# Search over biaxial strain in the (001) plane for a chosen band gap of CuBSe2 (I-42d)

This search looks for the biaxial strain in the (001) plane at which the band gap of CuBSe2 (I-42d) equals 1.42 eV within 0.01 eV. Each run is a PBEsol calculation in CP2K. Runs are possible at 0, +0.5, +1 and +1.5 %, and at no settings outside this list.

The first run, at +1 %, gives 1.33 eV. Too low so far. I need a second point to see the direction, and the run at +0.5 % gives 1.37 eV. The straight line through the last two results crosses the target at about -0.12 %. At the nearest setting, 0 %, I get 1.42 eV. This result is close enough to the target of 1.42 eV, and I end the search after three runs.